A sequence of runs with r2SCAN in the unnamed code is carried out to identify the thickness of a film with (001) faces at which the surface energy of CrBr2 (rutile) equals 0.55 J/m² within 0.01 J/m². The settings considered here are restricted to 3.7, 5.6, 7.5 and 9.4 Å.

At 7.5 Å, a value of 0.57 J/m² is obtained. Since the value is too high and the direction of change is not yet known, a second calculation is carried out at 3.7 Å, yielding 0.24 J/m². With the target lying between the values at 3.7 Å and 7.5 Å, the next calculation is performed at 5.6 Å and results in 0.54 J/m². This meets the target: at 5.6 Å, a value of 0.54 J/m² is obtained, after three runs in total.